Using WC in SIESTA 5.4.2, we look for the biaxial strain in the (0001) plane at which Zn4HgSe2S3 (Cm) reaches a density of 5.42 g/cm³, allowing 0.01 g/cm³ either way. Only a fixed set of settings is available for runs, namely -2, -1, 0, +1 and +2 %.

Our first run is at -2 %, with a result of 5.55 g/cm³. Given that stretching a crystal usually lowers its density, and with the last value too high, the search moves on to -1 %. That run gives 5.48 g/cm³. The last two runs, joined by a straight line, point to about -0.1 %. So we take 0 %, the closest available setting, which gives 5.41 g/cm³. With that, the result is inside the tolerance and no further runs are needed.

Here are all the runs described above, in the order we did them:

| strain (%) | density (g/cm³) |
|---|---|
| -2 | 5.55 |
| -1 | 5.48 |
| 0 | 5.41 |